### A worked search: the electronic permittivity of crystals that contain strontium

In this example we had 11 crystals that contain strontium and wanted to find one with an electronic permittivity of 4.66, within 0.10. We calculated the electronic permittivity with PBE in Quantum ESPRESSO 7.5, one candidate at a time.

Before starting, we collected the band gap of every candidate from earlier calculations, as shown in the following table.

| candidate | structure | band gap (eV) |
|---|---|---|
| Sr2Li2Mg2O5 | P-3m1 | 3.292 |
| Sr2NF | R-3m | 1.490 |
| SrF2 | fluorite | 6.839 |
| SrCN2 | R-3m | 3.236 |
| SrH2 | Pnma | 3.136 |
| SrH2 | fluorite | 0.904 |
| SrBr2 | fluorite | 4.135 |
| Sr4SeS3 | Pm-3m | 2.442 |
| SrHfO3 | I4/mcm | 4.185 |
| Sr4Se3S | Pm-3m | 2.306 |
| Sr3CdF8 | Pm-3m | 4.745 |

Among crystals that contain strontium, a larger band gap had mostly gone together with a lower electronic permittivity in earlier results. This pattern helped us decide which candidate to try.

We started with Sr3CdF8. Its electronic permittivity was 2.36. Since the value was too low, the next candidate needed a smaller band gap. We took Sr2NF (1.490 eV), which gave 4.62. That was close enough, and we had found the crystal we were after.